### Crystals of space group Imm2 that contain arsenic: looking for a chosen volume per atom

The aim is to find, among 9 crystals of space group Imm2 that contain arsenic, one whose volume per atom is 20.21 Å³ to within 0.50 Å³. Each candidate is calculated in turn with MACE-MPA-0, using MACE.

We already have the mean atomic mass for all candidates, as listed below.

| candidate | mean atomic mass (u) |
|---|---|
| Ga3Bi2As | 117.0 |
| GaIn2As3 | 87.4 |
| Ga8As2PN5 | 50.5 |
| Nb6AsP5 | 65.6 |
| BaMnPbAs | 118.6 |
| In2BAs3 | 77.5 |
| Ga5AsP4 | 54.7 |
| In3AsN2 | 74.6 |
| AlGa2Sb2As | 80.8 |

Past results for crystals of space group Imm2 that contain arsenic point the way: a higher mean atomic mass has mostly come with a larger volume per atom, and the choice follows from that.

Our first calculation is for Nb6AsP5 and gives 15.86 Å³.

That is too low, so a crystal with a higher mean atomic mass is next: GaIn2As3, whose mean atomic mass is 87.4 u. It gives 27.73 Å³.

Drawing a straight line through the last two points, the target should sit at a mean atomic mass near 73.6 u. The closest remaining candidate is In3AsN2 at 74.6 u, which gives 19.49 Å³.

A linear estimate based on the last two results gives a mean atomic mass of roughly 75.7 u. Among those left, In2BAs3 is closest at 77.5 u. Its result is 23.92 Å³.

The search stops here without a match. Going by the results so far and the rule that guided the search, the crystal we are after should have a mean atomic mass between 74.6 u and 77.5 u, but none of the candidates not yet tried falls in that range. The closest result came from In3AsN2, at 19.49 Å³. This took four runs in total.